### Selecting from crystals of space group Cm that contain selenium by band gap

Among 9 crystals of space group Cm that contain selenium, which has a band gap of 0.849 eV, within 0.030 eV? We calculate the band gap for one candidate after another with r2SCAN in VASP. Before the calculations, each structure was relaxed using PBE.

Each candidate's mean atomic mass, known in advance, is given below.

```
candidate     mean atomic mass (u)
Zn2Hg3Te4Se                 132.19
Ge2Sn2Te3Se                 105.56
Pd6Bi3SbSe4                 121.65
GePb4Te2Se3                 139.35
AlGaIn2Se6                   80.02
Ge2SnSe3                     83.48
SnPb2SeS2                   112.70
ScAlGaInSe6                  73.03
Zn3Hg2Te3Se2                113.81
```

In earlier results for crystals of space group Cm that contain selenium, crystals with a higher mean atomic mass mostly have a smaller band gap. This rule, which applies to crystals of space group Cm that contain selenium, directs the search.

The first candidate is Zn3Hg2Te3Se2. Its band gap comes out as 0.000 eV.

This is too low, so a crystal with a lower mean atomic mass is tried next: ScAlGaInSe6, whose mean atomic mass is 73.03 u. It gives 0.979 eV.

From the last two results, a linear estimate gives a mean atomic mass of roughly 78.45 u. Among the candidates left, AlGaIn2Se6 is nearest with 80.02 u. The result is 0.846 eV.

The search therefore ends with this crystal.